## Picking one of the crystals of space group R3m by its maximum zone-centre phonon frequency without LO shift

Here we search among crystals. There are 10 crystals of space group R3m to choose from. We want a maximum zone-centre phonon frequency without LO shift of 330.25 cm⁻¹ (within 10.00 cm⁻¹). Each calculation uses SevenNet 0.13.0 with SevenNet-l3i5 and covers one candidate. We already know the volume per atom of every candidate from earlier calculations. Here they are.

| candidate | volume per atom (Å³) |
|---|---|
| ZnCoTeO | 16.2 |
| Ga4Sb2AsP | 25.5 |
| Ga7As5N2 | 20.0 |
| Cs2HfI3Cl3 | 42.7 |
| CoNiRu2Si8 | 13.9 |
| TiWCN | 10.2 |
| GaPd5Pb | 16.6 |
| Y2Sc2InN5 | 13.1 |
| YAlGa2N4 | 10.6 |
| Al2GaInP4 | 22.1 |

Among crystals of space group R3m, a larger volume per atom mostly goes with a lower maximum zone-centre phonon frequency without LO shift. This guides our choice.

We begin with CoNiRu2Si8. Its calculated maximum zone-centre phonon frequency without LO shift is 416.23 cm⁻¹. Above the target, so the next candidate should have a larger volume per atom. Ga7As5N2, at 20.0 Å³, gives 465.73 cm⁻¹. The result for Ga7As5N2 moved away from the target. This goes against the rule of thumb. So the volume per atom is not all that counts. We carry on. Since the value exceeds the target, the next candidate should have a larger volume per atom. This is Ga4Sb2AsP, at 25.5 Å³, which yields 333.15 cm⁻¹. This crystal meets the target, 330.25 cm⁻¹, and we stop after three runs.